**Search over pressure for a set mean nearest-neighbour distance of Sn3Pb5Se8 (P2/m)**

The question is which pressure brings the mean nearest-neighbour distance of Sn3Pb5Se8 (P2/m) to 2.8993 Å, within 0.0050 Å. Calculations with PBEsol in VASP 6.6.1 answer it. The available settings are 0, 1.5, 3 and 6 GPa. No others can be run.

The search starts at 0 GPa. The result is 2.9886 Å. The value so far is too high. It is known that pressure usually brings the atoms closer together. This points to 3 GPa. The run there gave 2.9390 Å.

A straight line through the last two results points to roughly 5.4 GPa. The next run uses 6 GPa, the nearest setting. It yields 2.8971 Å. The target is met at 6 GPa, with 2.8971 Å. In total, three runs were needed.